The aim was a density of 5.311 g/cm³ for K3TaNb2O9 (Cm), within 0.010 g/cm³, by adjusting the biaxial strain in the (001) plane. All runs were PBEsol calculations in VASP 6.6.1. Bear in mind that the only settings available for runs are 0, +1, +2 and +3 %.

The first run, at 0 %, gave 5.443 g/cm³. So far the value had come out too high. As stretching a crystal usually lowers its density, the sensible next step was +2 %, and that run gave 5.314 g/cm³. That falls within the tolerance, so no further runs were needed.